**Selecting crystals that contain cadmium by their effective electron mass: a worked example**

The question is which of 10 crystals that contain cadmium reaches an effective electron mass of 0.044 mₑ, to within 0.007 mₑ. Each candidate is calculated separately with rev-vdW-DF2, using CP2K 2026.2.

Each candidate's band gap is known from earlier calculations. The values are:

| candidate | structure | band gap (eV) |
|---|---|---|
| ZnCd3Te4 | P3m1 | 0.4 |
| BaCdTeO | Cmcm | 0.8 |
| AlGaCdS4 | I-4 | 2.3 |
| ZnCdAs2S6 | C2 | 1.3 |
| Zn3CdTe4 | P-43m | 0.8 |
| Cd2Pb2SeS3 | P3m1 | 1.1 |
| CdZnS2 | P-4m2 | 1.2 |
| Cd3TeSeS | Imm2 | 0.3 |
| Mg3CdSe4 | P-43m | 1.7 |
| BaCdAsF | P4/nmm | 1.0 |

For crystals that contain cadmium, earlier results give a useful rule: when the band gap is larger, the effective electron mass is mostly larger too. The choice below follows this rule. We start with BaCdAsF, which gives 0.231 mₑ. This is too high, so the next candidate should have a smaller band gap. We take Cd3TeSeS, whose band gap is 0.3 eV. It gives 0.044 mₑ. This matches the target of 0.044 mₑ within the tolerance, so this crystal is the one we are looking for.